The aim is to find the share of Rh replaced by Al at which CuRhO2 (R-3m) has a lattice parameter c of 5.9123 Å (within 0.0005 Å), using PBEsol calculations carried out with VASP 6.6.1. At 0, 33.3, 66.7 and 100 %, and at no other setting, runs could be performed.

At 33.3 %, the initial value is 5.9138 Å. Because the value is too high and one point alone gives no direction, the next run is placed at 66.7 %. It yields 5.9113 Å. For the neighbouring settings 33.3 % and 66.7 %, the results lie on either side of 5.9123 Å, yet neither is close enough. The search therefore ends without a match. The nearest result, 5.9113 Å, belongs to 66.7 %, and a linear estimate puts the target at about 53 %.